At which biaxial strain in the (0001) plane does the strain normal to the plane of Y3C2Br (P-3m1) reach 0.87 %, within 0.09 %? Answered by PBEsol calculations in GPAW. The settings are limited to -1.5, -0.75, +0.75 and +1.5 %.

Start at -0.75 %, giving 0.43 %. The result so far is too low, and a crystal that is stretched in a plane usually gets thinner across it. -1.5 % is therefore next and gives 0.86 %. The target of 0.87 % is met within tolerance, so the search stops here.